## Selecting a crystal from crystals that contain phosphorus by its shear modulus

Among 12 crystals that contain phosphorus, we seek one whose shear modulus equals 24 GPa within 2 GPa, evaluating the candidates one after another with LDA in CP2K 2026.2. Earlier calculations provide the formation energy for every candidate, as summarised below.

<table>
<tr><th>candidate</th><th>structure</th><th>formation energy (eV/atom)</th></tr>
<tr><td>Al3PN2</td><td>Imm2</td><td>-1.199</td></tr>
<tr><td>GaIn2As2P</td><td>I-4m2</td><td>-0.240</td></tr>
<tr><td>Al3Sb2P</td><td>Imm2</td><td>-0.309</td></tr>
<tr><td>AsPTe2Se</td><td>R3m</td><td>-0.002</td></tr>
<tr><td>GaBSbP</td><td>P3m1</td><td>-0.032</td></tr>
<tr><td>Al2AsP</td><td>P-4m2</td><td>-0.562</td></tr>
<tr><td>GaIn2AsP2</td><td>P3m1</td><td>-0.257</td></tr>
<tr><td>B2PN</td><td>P3m1</td><td>-0.478</td></tr>
<tr><td>Al2InSbP2</td><td>I-4m2</td><td>-0.311</td></tr>
<tr><td>In2AsP</td><td>I-42d</td><td>-0.214</td></tr>
<tr><td>GaInAsP</td><td>Pmm2</td><td>-0.268</td></tr>
<tr><td>SnP2</td><td>P2_1/m</td><td>0.091</td></tr>
</table>

The choice of candidates was guided by earlier results for crystals that contain phosphorus, in which a higher formation energy mostly came with a lower shear modulus.

The first calculation, for Al3PN2, yields 85 GPa.

To bring the result down, we choose a crystal with a higher formation energy, Al2AsP at -0.562 eV/atom, which gives 46 GPa.

A straight line through the last two results puts the target at a formation energy of about -0.203 eV/atom. Of the remaining candidates, In2AsP comes closest (-0.214 eV/atom), and it gives 31 GPa.

Following a linear estimate of about -0.052 eV/atom for the formation energy, we choose GaBSbP, the closest remaining candidate at -0.032 eV/atom, and obtain 70 GPa.

Against the rule of thumb, the step to GaBSbP moved the result away from the target. The formation energy is therefore not all that matters, and we carry on. With the result too high, the search moves to SnP2, whose formation energy of 0.091 eV/atom is higher, and obtains 24 GPa.

This is the crystal that was sought, and the search ends here.